The aim is to find the biaxial strain in the (001) plane that brings the strain normal to the plane of TiTaNbC3 (I4mm) to -0.36 %, within 0.07 %. Each run is an r2SCAN calculation in VASP. For reference, the available settings are -1.6, -0.8, +0.8 and +1.6 %, and no others.

We begin at +1.6 %, which gives -0.65 %.
It is known that a crystal that is stretched in a plane usually gets thinner across it. With the current value too low, the next setting to try is +0.8 %, which yields -0.33 %.
This lies within the tolerance, so the search ends after two runs.
Between the runs made, -0.36 % is reached at about +0.875 %, according to an interpolation.